Problem: which of 10 crystals of space group C2 has a formation energy of -0.29 eV/atom, within 0.06 eV/atom? The formation energy is calculated for one candidate at a time with PBEsol in Quantum ESPRESSO 7.5. The mean atomic mass of each candidate is already known and listed below.

| candidate | mean atomic mass (u) |
|---|---|
| ZrSi2O6 | 27 |
| RbLiMn3O6 | 32 |
| ZnCd4Hg3Te8 | 134 |
| ZrTi2NbSi6Ge2 | 49 |
| SiSe2 | 62 |
| KLiMn3O6 | 28 |
| Ti2TaVSi6Ge2 | 53 |
| Y2Sc2AlGaN6 | 37 |
| NaLiMn3O6 | 26 |
| YSc2Ga3N6 | 39 |

Among crystals of space group C2, earlier results show that the formation energy is mostly higher where the mean atomic mass is higher. This rule guides the search.

We begin with Y2Sc2AlGaN6 and obtain -1.43 eV/atom. To bring the value up, the next candidate has a higher mean atomic mass: SiSe2 (62 u). It returns -0.26 eV/atom. Here we have found the crystal in question, and no further run is needed.